Data on SnSeS (P3m1): mean nearest-neighbour distance versus biaxial strain in the (0001) plane

The aim here is to find the biaxial strain in the (0001) plane at which the mean nearest-neighbour distance of SnSeS (P3m1) reaches 2.6574 Å within 0.0030 Å, using PBE+D3(BJ) calculations in the unnamed code. Runs are available at -2.4, -1.2, 0, +1.2 and +2.4 % and at no other settings, which means the setting in question can only be one of these.

At −1.2 %, the first value obtained is 2.6308 Å. It is known that stretching a crystal usually moves its atoms apart. With the current value too low, this pointed the search toward 0 %, and the run there gave 2.6434 Å.

A straight line through the last two runs reaches the target at about +1.3 %, so the nearest available setting, +1.2 %, is taken next and gives 2.6561 Å. That is close enough to 2.6574 Å to fall within the tolerance, and no further runs were needed.

Taken together, the runs described above are summarized below in the order of their execution.

| strain (%) | mean nearest-neighbour distance (Å) |
|---|---|
| −1.2 | 2.6308 |
| 0 | 2.6434 |
| 1.2 | 2.6561 |